Among 13 crystals that contain hafnium, we want the one whose electronic permittivity lies within 0.100 of 7.003. We calculate the electronic permittivity for one candidate at a time with PBEsol, using VASP. From earlier calculations, the band gap of each candidate is already known:

```
candidate    structure  band gap (eV)
HfSiGe4N8          R3m           1.89
HfTi2GeO8           P3           3.56
CeHf3O8          Pm-3m           2.14
K2Li2HfTiN4      I-42m           2.06
Hf3TiO8          I-42m           3.37
HfGeO4           I-4m2           3.03
Mg2HfTiO6           R3           3.80
Hf3TiO8           Amm2           2.76
Hf3GeO8          P-43m           4.35
Y2Hf2O7          Fd-3m           3.16
Hf2TiSiO8         Cmm2           2.11
HfTi3O8           Immm           1.98
Hf3TiO8          P-4m2           2.32
```

We rely on a trend seen earlier for crystals that contain hafnium: where the band gap is larger, the electronic permittivity is mostly lower. This helps decide which candidate comes next. We start with Y2Hf2O7. It gives 4.569. Too low. We move to a crystal with a smaller band gap, namely HfSiGe4N8 (1.89 eV), which gives 7.299. A straight line through the last two results suggests a band gap near 2.03 eV. K2Li2HfTiN4, at 2.06 eV, is the nearest remaining candidate and yields 5.392. The last two results, joined by a straight line, indicate a band gap of about 1.92 eV. The next candidate is therefore HfTi3O8, whose band gap of 1.98 eV is closest, and the calculation gives 7.037. This crystal meets the target of 7.003 within the tolerance, so it is the one we were looking for, found after four runs.